The search covers 10 crystals of space group P4mm that contain oxygen and looks for a band gap of 1.3 eV ± 0.1 eV. Each candidate gets its own PBE+D3(BJ) calculation in the unnamed code. From earlier calculations, the candidates have the following formation energies:

```
candidate  formation energy (eV/atom)
SrZrBr2O2                       -2.71
Cd3Sn5O8                        -1.03
KBiO2                           -1.24
NaBiO2                          -1.28
LiBiO2                          -1.49
CuSnO2                          -0.79
MgTiO3                          -2.76
MgGeO3                          -1.91
InCuO2                          -0.70
Mg3Sn5O8                        -1.68
```

Earlier results for crystals of space group P4mm that contain oxygen show a trend: as the formation energy grows, the band gap mostly falls. This trend steers the choice of the next candidate.

We start with CuSnO2. Its band gap comes out as 0.0 eV. Since the value is too low, we choose Mg3Sn5O8, whose formation energy is lower at -1.68 eV/atom. Its result is 1.0 eV. The last two results, joined by a straight line, call for a formation energy near -1.95 eV/atom. Among the candidates left, MgGeO3 at -1.91 eV/atom comes nearest and gives 1.3 eV. This is the crystal sought. The search takes three runs in all.